For CdAs2 (I4_122) I look for the biaxial strain in the (001) plane that brings the band gap to 0.54 eV, give or take 0.02 eV, using r2SCAN in VASP. The structures were relaxed beforehand with PBEsol, not with the method used here. My calculations are restricted to -3, -2, -1 and 0 %, so the answer has to come from those runs.

The first setting I try is 0 %. Result: 0.67 eV. Result of the first run too high, and that run used the extreme setting at its end of the range. So I can only move one way. -2 % gives 0.41 eV. A straight line through the last two runs reaches the target at about -1.0 %. The nearest available setting is -1 %, which gives 0.55 eV. That is inside the tolerance, and I need no further runs.